This search looks among 11 crystals that contain arsenic for one whose minimum direct gap is 0.75 eV within 0.05 eV, calculating candidates one by one with PBE in VASP.

The mean atomic mass is already known for every candidate and is listed in the table below.

```
candidate    structure  mean atomic mass (u)
Ga8AsP7          F-43m                  53.1
Na4Au2SbAs        Amm2                  85.3
As4TeSeO4         C2/m                  57.0
Al7As6P           Imm2                  47.8
SnAs2S4           Pnma                  56.7
Al8AsP7             Cm                  31.7
Ba3AlAs3          Cmce                  94.8
Al2GaAs3          P3m1                  58.1
CsAsH2O4          P2_1                  34.2
NaLaAsI         P4/mmm                  90.9
Al4Ga4As3P5         Cm                  47.9
```

Among crystals that contain arsenic, a higher mean atomic mass has mostly gone with a smaller minimum direct gap in earlier results, which helped direct the search. For the first candidate, NaLaAsI, the calculation gives 0.27 eV. The result is below the target, so Na4Au2SbAs, with a lower mean atomic mass of 85.3 u, is calculated next and gives 0.35 eV. From the last two results, a linear estimate suggests a mean atomic mass of about 57.3 u. Among the remaining crystals, As4TeSeO4 (57.0 u) lies nearest and gives 0.45 eV. This is too low, so a crystal with a lower mean atomic mass comes next: Ga8AsP7, whose mean atomic mass is 53.1 u. It gives 1.33 eV. The straight line through the last two points reaches the target at a mean atomic mass near 55.7 u, and SnAs2S4, whose mean atomic mass of 56.7 u is closest among those left, yields 0.78 eV. The search thus ends with this crystal as the one that was sought.